# Density of Cu4SeSO2 (P2) as a function of biaxial strain in the (001) plane

The question is this. At what biaxial strain in the (001) plane does the density of Cu4SeSO2 (P2) reach 5.93 g/cm³, within 0.01 g/cm³? We answer it with PBEsol calculations in Quantum ESPRESSO. Runs are only possible at -2.25, -1.5, -0.75 and 0 %.

The first run is at −0.75 %. It gives 5.88 g/cm³. So far the value is too low. Since stretching a crystal usually lowers its density, the search moves to −1.5 %. The result is 5.93 g/cm³. This meets the target of 5.93 g/cm³. We stop here.